## Maximum zone-centre phonon frequency without LO shift of crystals of four elements: search for a target value

The search looks among 12 crystals of four elements for one with a maximum zone-centre phonon frequency without LO shift of 606.93 cm⁻¹, within 20.00 cm⁻¹. Candidates are calculated one by one with PBE in the unnamed plane-wave code. Earlier calculations give the bulk modulus for every candidate, as listed below.

```
candidate,structure,bulk modulus (GPa)
VMnB2O6,R-3,140.1
Ca4NbBiS8,C2/m,42.6
BaZrAg2Te4,Cmm2,18.3
Al2GaAsN2,Imm2,124.5
Sc4AlInN6,C2/m,195.8
Be3CdTe2S2,R3m,60.2
Al2GaIn2P5,R3m,70.7
ZrHfSn2O8,Pmmm,185.7
Ba2ZrPbO6,P4/mmm,125.7
KYHf2O6,Fm-3m,165.0
K2MgMnF6,C2/m,51.8
ZnHgSiS4,I-4,38.2
```

For crystals of four elements, earlier results link the bulk modulus to the maximum zone-centre phonon frequency without LO shift: where the bulk modulus is higher, the maximum zone-centre phonon frequency without LO shift is mostly higher. The choice of candidates follows this.

1. First, K2MgMnF6 is calculated: 424.48 cm⁻¹.
2. With the value too low, the next candidate is Al2GaAsN2, with a higher bulk modulus (124.5 GPa). It yields 639.31 cm⁻¹.
3. The result exceeds the target. Al2GaIn2P5, whose bulk modulus is lower at 70.7 GPa, follows and gives 437.01 cm⁻¹.

Closest result: Al2GaAsN2, with 639.31 cm⁻¹. According to the results and the search rule, the wanted bulk modulus lies between 70.7 GPa and 124.5 GPa. None of the untried candidates has a value there.